### Finding the biaxial strain in the (110) plane at which ZrGeO4 (I4_1/a) reaches a target band gap

Here the biaxial strain in the (110) plane is varied until the band gap of ZrGeO4 (I4_1/a) comes to 3.928 eV, allowing 0.002 eV either way. Each run is a PBEsol calculation in Quantum ESPRESSO 7.5. Runs can be set up at -1.2, 0, +1.2 and +2.4 %, but not at any setting other than these.

A first run at +1.2 % comes out at 3.825 eV. That is too low, and from one run alone it is not clear which way to go, so a second run is made at 0 %. It gives 3.922 eV. That moved in the right direction but not far enough. Going further, to −1.2 %, gives 3.928 eV. That is within tolerance of the target, so the search stops here.